# Searching among films that contain mercury for a target electron affinity

The question in this part is which of 10 films that contain mercury has an electron affinity of 4.04 eV, within 0.04 eV, where the electron affinity is calculated for one candidate at a time with PBE in the unnamed plane-wave code.

The table below gives the mean nearest-neighbour distance for each candidate, taken from earlier calculations.

<table>
<tr><th>candidate</th><th>crystal structure</th><th>film</th><th>mean nearest-neighbour distance (Å)</th></tr>
<tr><td>HgZnTe2(11-20)</td><td>R3m</td><td>4.5 Å</td><td>2.6542</td></tr>
<tr><td>Zn2Hg3Te3Se2(11-20)</td><td>R3m</td><td>4.5 Å</td><td>2.5953</td></tr>
<tr><td>CdHgTeS(11-20)</td><td>P3m1</td><td>6.7 Å</td><td>2.5827</td></tr>
<tr><td>HgCdSe2(110)</td><td>Pmn2_1</td><td>11.4 Å</td><td>2.6344</td></tr>
<tr><td>ZnCdHgTe3(010)</td><td>–</td><td>9 Å, Te at the surface</td><td>2.7313</td></tr>
<tr><td>Cd3Hg2SeS4(11-20)</td><td>R3m</td><td>4.2 Å</td><td>2.4956</td></tr>
<tr><td>Mg2ZnHgO4(010)</td><td>Amm2</td><td>12.0 Å</td><td>1.9911</td></tr>
<tr><td>Sr3Hg2PbCl12(11-20)</td><td>–</td><td>8 Å, Hg at the surface</td><td>2.6904</td></tr>
<tr><td>Mg2Hg2SeS3(11-20)</td><td>R3m</td><td>6.3 Å</td><td>2.4547</td></tr>
<tr><td>Zn2Cd2Hg2Te3Se3(010)</td><td>–</td><td>9 Å, Se at the surface</td><td>2.6251</td></tr>
</table>

Among films that contain mercury, previous results suggest that when the mean nearest-neighbour distance is larger, the electron affinity is mostly smaller, so this relation was used to select candidates.

The search begins with Mg2Hg2SeS3(11-20), for which the calculation gives 4.19 eV. As this is too high, a crystal with a larger mean nearest-neighbour distance was needed, so Cd3Hg2SeS4(11-20) (mean nearest-neighbour distance of 2.4956 Å) came next and gave 4.13 eV. Since the result is too high, I chose a crystal with a larger mean nearest-neighbour distance next, namely CdHgTeS(11-20) (2.5827 Å), and it gives 4.27 eV. This does not fit the rule of thumb, since the result for CdHgTeS(11-20) is further from the target, which means that more than the mean nearest-neighbour distance is involved, and the search continues. Because the last result is too high, Sr3Hg2PbCl12(11-20) was taken next, as its mean nearest-neighbour distance of 2.6904 Å is larger, and the calculation gives 4.10 eV. According to a straight line through the last two results, a mean nearest-neighbour distance of about 2.7284 Å should meet the target. The closest of the remaining crystals is ZnCdHgTe3(010), with 2.7313 Å, which gives 4.05 eV. That is within the tolerance, which identifies this crystal as the one being searched for.